The search described below seeks the strain along [0001] under uniaxial stress at which SiGeSn2 (P3m1) has a volume per atom of 27.66 Å³, within 0.02 Å³, with every run done with PET-OMAD-S in UPET. Runs are available at 0, +1, +2 and +3 % and at no other settings, which means the setting in question can only be one of these.

The first run, at 0 %, gives 27.56 Å³. It is known that stretching a crystal usually gives it more volume. With the current value too low, this pointed the search toward +2 %, and the run there gave 27.77 Å³. Drawing a straight line through the two most recent points puts the target at roughly +1.0 %, and the run at +1 %, the nearest available setting, yields 27.66 Å³. This lies within the tolerance, so the search ends here after three runs.